Out of 11 films that contain magnesium, which one comes to an electron affinity of 2.09 eV, within 0.09 eV? We check the candidates one after another with PBE in GPAW 26.7.0. The table below collects the band gap of each candidate, taken from earlier calculations.

| candidate | crystal structure | film | band gap (eV) |
|---|---|---|---|
| MgSiO3(10-11) | R-3 | 7.9 Å | 3.12 |
| MgBe2Pb2S5(100) | C2/m | 6.4 Å | 0.74 |
| MgSiAs2(110) | I-42d | 4.2 Å | 1.14 |
| MgHg2SeS2(11-20) | P3m1 | 8.5 Å | 1.27 |
| MgO(11-20) | P6_3/mmc | 3.5 Å | 3.06 |
| MgSe(110) | rock salt | 9.7 Å | 0.77 |
| Mg2Sn2SbAs3(11-20) | – | 9 Å, Sb at the surface | 0.45 |
| MgH2(001) | rutile | 6.0 Å | 3.59 |
| MgTaNbO6(100) | P4_2nm | 7.2 Å | 2.78 |
| Mg2Zn8Te5S5(11-20) | – | 8 Å, Te at the surface | 2.28 |
| MgZnSe2(11-20) | P3m1 | 10.4 Å | 2.17 |

Previous results give us a rule of thumb for films that contain magnesium. When their band gap is larger, their electron affinity is mostly smaller, and this guides the choice. The first candidate is Mg2Sn2SbAs3(11-20), with an electron affinity of 4.39 eV. The result is above the target, so we turn to a crystal with a larger band gap, namely MgO(11-20) (3.06 eV), which gives 2.47 eV. A straight line through the last two results puts the target at a band gap of about 3.58 eV. Of the crystals left, MgH2(001) comes closest, at 3.59 eV, and it gives 2.07 eV. This crystal fits the target of 2.09 eV, and the search ends here.